Search among crystals that contain zinc for a given minimum optical phonon frequency

This search looked for a crystal among 15 crystals that contain zinc whose minimum optical phonon frequency came to 42 cm⁻¹ within 4 cm⁻¹, calculating each candidate in turn with PET-OMat-S in UPET.

Earlier calculations had already given the bulk modulus of every candidate. These values were as follows.

```
candidate     structure  bulk modulus (GPa)
Zn3CdHgS5           R3m                  59
Zn2Pb3Se2S3          Cm                  31
ZnCd3Te2Se2        P3m1                  40
Zn5HgTe6             Pm                  41
YZnIn              Imma                  60
Zn2NiPt            Pmmm                 158
ZnCd2Hg3Te6        P3m1                  34
Sr2ZnP2            Ibam                  48
VZnCu2S4            I-4                  77
ZnBe3Se3S           R3m                  72
MnZnCo4S8         F-43m                  89
ZnCd5Te4Se2        P3m1                  38
Zn4TeSe3          P-43m                  51
Zn2Cd2TeSeS2       Amm2                  50
Zn6Te3SeS2         P31m                  51
```

Earlier results for crystals that contain zinc had shown that those with a higher bulk modulus mostly had a higher minimum optical phonon frequency. This guided the choice of candidates. First, VZnCu2S4 was calculated, giving 73 cm⁻¹. This was too high, so a crystal with a lower bulk modulus came next: Zn2Cd2TeSeS2, with 50 GPa. It gave 41 cm⁻¹. This was the crystal that had been looked for, and the search ended.